MACE-MPA-0 calculations in MACE 0.3.16, done one candidate at a time, are used to find which of 11 crystals that contain rubidium has a mean nearest-neighbour distance within 0.05 Å of 3.01 Å. Each candidate is listed with its mean atomic mass, which is known beforehand.

```
candidate     structure  mean atomic mass (u)
RbBiO2             R-3m                  81.6
CsRbAl2As2O7       Imm2                  41.1
RbBiTe2        P6_3/mmc                 137.4
RbF            P6_3/mmc                  52.2
RbInSe             Cmcm                  93.1
RbGaSiO4           P6_3                  35.3
RbBiS2             R-3m                  89.6
Rb2KCr2AgO8       P-3m1                  39.3
RbCaInP2          P-4m2                  60.5
RbBiO2             C2/c                  81.6
RbBiSe2            R-3m                 113.1
```

Earlier results for crystals that contain rubidium show that those with a higher mean atomic mass mostly have a larger mean nearest-neighbour distance, and we use this to guide the choice.

We start with Rb2KCr2AgO8, which gives 1.99 Å.

Since the result is below the target, the next candidate should have a higher mean atomic mass. We choose RbBiSe2 (113.1 u), which gives 3.12 Å.

The result lies above the target, so we pick RbBiS2, whose mean atomic mass of 89.6 u is lower. Its result is 3.00 Å.

With this result inside the tolerance, the search stops here, after three runs.